Among 10 crystals of space group P-3m1 that contain arsenic, we look for a lattice parameter a of 3.5755 Å, with a tolerance of 0.0500 Å. The lattice parameter a is calculated with r2SCAN+rVV10 in VASP 6.6.1, one crystal after another. The known mean atomic mass of each candidate is given in the following table.

| candidate | mean atomic mass (u) |
|---|---|
| BSbAs2 | 70.6 |
| AlBAs2 | 46.9 |
| PtAs2 | 115.0 |
| BaMg2As2 | 67.2 |
| Ti3AsO2 | 41.8 |
| Zr2As2S | 72.9 |
| GeAs4Te6S | 97.5 |
| As4SeS | 68.5 |
| BaCd2As2 | 102.4 |
| Ge2As2Te5 | 103.7 |

In earlier results for crystals of space group P-3m1 that contain arsenic, a higher mean atomic mass usually came with a larger lattice parameter a. The search makes use of this. We start with GeAs4Te6S, which gives 4.0156 Å. We need a lower value, so we choose BSbAs2 with its lower mean atomic mass of 70.6 u. It gives 3.5861 Å. This crystal is the one we were looking for.